**Search over biaxial strain in the (001) plane for the target volume per atom of MnCuAs (P4/nmm)**

For MnCuAs (P4/nmm), we vary the biaxial strain in the (001) plane and calculate the volume per atom with PBE in VASP until it meets 14.22 Å³, within 0.06 Å³. We can run calculations only at -3, -1.5, 0, +1.5 and +3 %.

The search begins at 0 %, with a result of 14.51 Å³. Because stretching a crystal usually gives it more volume, a result that is too high points to -3 % as the next setting. That run gives 13.95 Å³. A linear estimate from the last two runs puts the target near -1.6 %. We run at -1.5 %, the closest available setting, and obtain 14.24 Å³. The target of 14.22 Å³ is met within the tolerance, so no further run is needed.